The mean nearest-neighbour distance of PbSe (rock salt) as a function of share of Se replaced by S

The question here: at what share of Se replaced by S does the mean nearest-neighbour distance of PbSe (rock salt) reach 2.9904 Å, within 0.0050 Å? We answer it with r2SCAN calculations in the unnamed plane-wave code. In this set of calculations, runs are possible at 0, 25, 50, 75 and 100 % and nowhere in between.

Starting at 75 %, we obtain 3.0164 Å. That is too high, and one run cannot tell us which way to go, so we try 50 % next. It gives 3.0419 Å.

Wrong direction. Going to the other side, at 100 %, we get 2.9894 Å. That meets the target, so we stop after three runs.